At which pressure does the volume per atom of MgTe (P6_3/mmc) reach 29.3 Å³, within 0.2 Å³? LDA calculations in VASP 6.6.1 answer this. The answer is limited to the computed settings, which are 0, 2, 4, 6 and 8 GPa.

Starting at 0 GPa, the run gives 30.5 Å³. The value so far is too high. Since pressure lowers the volume per atom, the next run uses 4 GPa, which gives 28.1 Å³. Drawing a straight line through the last two runs puts the target near 2.0 GPa. The closest available setting is 2 GPa, which gives 29.2 Å³. The result meets the target of 29.3 Å³ within the tolerance. The search is complete.